**On locating a prescribed elastic constant C12 among crystals of space group R3m that contain carbon**

An elastic constant C12 of 175 GPa, within 5 GPa, is to be found among 14 crystals of space group R3m that contain carbon. Calculations with PET-OMat-S in UPET are carried out for one candidate at a time.

Earlier calculations provide the formation energy for every candidate. These values are collected in the following table.

| candidate | formation energy (eV/atom) |
|---|---|
| TiNb3C2N2 | -0.92 |
| ZnAl3C3 | 0.15 |
| Ta4Nb3C7 | -0.59 |
| ZrTiVC2 | -0.58 |
| Ta3VCrC5 | -0.41 |
| TaSi6C7 | -0.15 |
| Cu4SeC4S3N4 | 0.12 |
| Si2Ge2PbC5 | 0.48 |
| TaVC2 | 0.02 |
| Ge3Sn2Pb2C | 0.50 |
| SiGePbC | 0.57 |
| Si8GeC | 0.19 |
| HfTi4CN4 | -1.61 |
| TaVMoC2 | -0.43 |

Earlier results for crystals of space group R3m that contain carbon show that those with a higher formation energy mostly have a lower elastic constant C12. This is used to guide the choice of candidates.

A value of 168 GPa results for TaVC2, the first candidate. A crystal with a lower formation energy is needed because the last value is too low. The choice falls on Ta3VCrC5 (formation energy -0.41 eV/atom), which gives 170 GPa. With this, the crystal that was sought has been found.